Among 16 crystals of space group I4/mcm that contain tellurium, one with a band gap of 0.542 eV to within 0.060 eV was sought. Candidates were calculated one at a time with r2SCAN in VASP.

Earlier calculations provide the volume per atom of each candidate, as given in the table below.

| candidate | volume per atom (Å³) |
|---|---|
| Tl4PbTe3 | 33.401 |
| GaHgTe2 | 29.308 |
| AlGaTe2 | 28.963 |
| BaTe2 | 39.520 |
| AlTlTe2 | 32.036 |
| InTlTe2 | 34.112 |
| ZnPbTe2 | 28.631 |
| RbInTe2 | 37.451 |
| SrTe2 | 35.292 |
| YTlTe2 | 36.115 |
| In4PbTe3 | 31.383 |
| GaTlTe2 | 31.758 |
| NaInTe2 | 31.744 |
| LiGaTe2 | 27.183 |
| GaAgTe2 | 26.734 |
| K4PbTe3 | 36.782 |

The choice of candidates was guided by earlier results for crystals of space group I4/mcm that contain tellurium, in which those with a larger volume per atom mostly show a larger band gap.

The search opens with In4PbTe3, whose band gap comes out at 0.000 eV. Since the value falls short, a candidate with a larger volume per atom comes next. That is SrTe2 (35.292 Å³), which gives 0.536 eV. This matches 0.542 eV within the tolerance, and the search ends with this crystal.